The task was to find a crystal with a shear modulus of 31.4 GPa, within 0.7 GPa, among 11 crystals of the CdI2 type. Calculations used LDA in CP2K, one crystal after another. We started from earlier results. The table gives the mean nearest-neighbour distance for each candidate.

| candidate | mean nearest-neighbour distance (Å) |
|---|---|
| ZrSe2 | 2.6574 |
| ZrS2 | 2.5280 |
| SnS2 | 2.5571 |
| Al2Co | 2.4008 |
| GeSe2 | 2.5450 |
| TiSe2 | 2.5156 |
| VBr2 | 2.5749 |
| VI2 | 2.7804 |
| SnSe2 | 2.6998 |
| ZrTe2 | 2.8644 |
| VSe2 | 2.4446 |

For crystals of the CdI2 type, earlier data linked mean nearest-neighbour distance and shear modulus. A larger mean nearest-neighbour distance mostly came with a lower shear modulus. That guided which candidate we tried. We started with SnS2. It gave 26.3 GPa. That was too low. So a crystal with a smaller mean nearest-neighbour distance came next: TiSe2, with 2.5156 Å. It gave 31.1 GPa. That result lay within the tolerance. This was the crystal looked for, found after two runs.